Calculations at the TASK level in GPAW are used here to find, one by one, which of 9 crystals that contain phosphorus has an effective electron mass of 0.092 mₑ, within 0.010 mₑ. The crystal structures used here had been relaxed beforehand with r2SCAN. From earlier calculations, band gap is already known for each candidate:

```
candidate             band gap (eV)
AlIn2As2P (Imm2)              1.770
AgPO3 (R-3)                   2.372
K2Mg2SbP (P4mm)               2.819
BP (wurtzite)                 1.291
In4SbP3 (P-43m)               0.944
Cs2Mg2SbP (P4mm)              2.482
In2CdSnP4 (I-42m)             1.550
TaRuP (half-Heusler)          1.003
BP (zinc blende)              1.494
```

For crystals that contain phosphorus, earlier results indicate that effective electron mass is mostly larger where band gap is larger. The search uses this to pick candidates. The search begins with BP (wurtzite), which gives 0.324 mₑ. Too high. Next is In4SbP3, whose band gap of 0.944 eV is smaller, with a result of 0.086 mₑ. Here the result is within the tolerance around the target 0.092 mₑ, so this is the crystal sought.